Of 9 sheets that contain selenium, one is sought whose ionisation energy is 5.858 eV, within 0.020 eV. Runs use SCAN in VASP, one candidate after another. Before these calculations, each structure was relaxed using PBE+D3(BJ). The table lists the band gap for each candidate, taken from earlier calculations.

| candidate | form | band gap (eV) |
|---|---|---|
| Sb4Te3Se3 | single layer | 0.71 |
| BiSbTeSe2 | 2 layers | 0.66 |
| Bi2Te2Se | single layer | 1.05 |
| MoSe2 | 4 layers | 0.99 |
| Sb2Se3 | 2 layers | 0.86 |
| WTeSe | 4 layers | 0.74 |
| InSe | turned 180°, Se over a hollow | 1.27 |
| As2Se3 | 4 layers | 0.78 |
| BiSbTe2Se | 2 layers | 0.51 |

Earlier results suggest a rule for sheets that contain selenium. Those with a larger band gap mostly show a higher ionisation energy, and the next candidate is picked accordingly. The search starts with Sb4Te3Se3, whose ionisation energy comes out at 5.228 eV. Since the value is too low, Bi2Te2Se is chosen for its larger band gap of 1.05 eV. Its result is 5.496 eV. The result falls short. Choosing a larger band gap leads to InSe (1.27 eV), which gives 5.847 eV. Having found the crystal that meets the target, the search stops after three runs.